Runs with rev-vdW-DF2 in VASP 6.6.1 determine at which pressure the density of Ge4Te2SeS (Pm) comes to 5.87 g/cm³, within 0.03 g/cm³. Calculations can be run at 0, 1.5, 3 and 4.5 GPa only.

At 0 GPa the result is 5.37 g/cm³. The current value is too low. It is known that pressure raises the density. The next setting is therefore 1.5 GPa, giving 5.64 g/cm³.

The last two runs, joined by a straight line, put the target at about 2.8 GPa. The run at 3 GPa, nearest available, gives 5.86 g/cm³. This meets the target within the tolerance. The search ends after three runs.